Question: which pressure gives Ge2Sb2Te5 (P-3m1) a lattice parameter a of 4.225 Å, within 0.005 Å? It is answered by runs with rev-vdW-DF2 in VASP 6.6.1. Results can be obtained for 0, 1, 2, 3 and 4 GPa, and for no other settings.

At 0 GPa, the first run gives 4.274 Å. So far the result is too high, and pressure usually shortens the lattice parameters. This points to 2 GPa as the next setting. It gives 4.222 Å.

That result is close enough to the target of 4.225 Å, and the search stops after two runs. Exactly 4.225 Å would lie near 1.88 GPa, interpolated between the runs.